Identification of a crystal with a target elastic constant C11 among crystals that contain gallium

Which of the 10 crystals that contain gallium has an elastic constant C11 of 106.92 GPa? A result within 9.00 GPa is accepted, and the elastic constant C11 is obtained for each candidate separately from SevenNet-l3i5 calculations in SevenNet 0.13.0. Earlier calculations provide the volume per atom for every candidate, as given in the following table.

<table>
<tr><th>candidate</th><th>structure</th><th>volume per atom (Å³)</th></tr>
<tr><td>TiAl2GaO6</td><td>R3</td><td>9.608</td></tr>
<tr><td>Ga2Cd4O7</td><td>P6_3/mmc</td><td>14.338</td></tr>
<tr><td>AlGaS3</td><td>R-3</td><td>18.102</td></tr>
<tr><td>AlGa3In2P6</td><td>P3m1</td><td>22.586</td></tr>
<tr><td>Ga2InAs3</td><td>P6_3mc</td><td>25.814</td></tr>
<tr><td>LiGa2CuSe4</td><td>I-4</td><td>23.189</td></tr>
<tr><td>Al3GaS6</td><td>R-3</td><td>18.470</td></tr>
<tr><td>Hf2Ga2InN5</td><td>R-3m</td><td>12.551</td></tr>
<tr><td>BaGa2Si2O8</td><td>P-3</td><td>15.721</td></tr>
<tr><td>GaBiO4</td><td>P3_121</td><td>17.116</td></tr>
</table>

For crystals that contain gallium, earlier results indicate that the elastic constant C11 is mostly lower where the volume per atom is larger. This trend is used in choosing the next candidate.

The search is begun with AlGaS3, for which 152.72 GPa is obtained.

This is too high, so a crystal with a larger volume per atom is taken next: Al3GaS6, whose volume per atom is 18.470 Å³. It gives 146.15 GPa.

A value above the target calls for a crystal with a larger volume per atom. The choice falls on AlGa3In2P6 (22.586 Å³), which yields 111.85 GPa.

This result is within the tolerance of the target, so the search among the crystals is complete.